# OsP2 (Pnnm): finding the strain along [100] under uniaxial stress for a given uniaxial stress

We seek the strain along [100] under uniaxial stress at which OsP2 (Pnnm) has a uniaxial stress of -7.91 GPa (tolerance 0.70 GPa). The uniaxial stress is calculated with r2SCAN, using the unnamed code. The available settings are -2, -1, +1 and +2 %. Runs cannot be performed anywhere else.

At +2 % the result is 7.34 GPa. The current result is too high. Given that more stretching needs more tensile stress, -1 % is the sensible next choice, and it yields -3.74 GPa.

A linear estimate from the last two runs puts the target near -2.1 %. We take the closest setting, -2 %, and obtain -7.49 GPa. This is within the tolerance of the target, so the search ends here.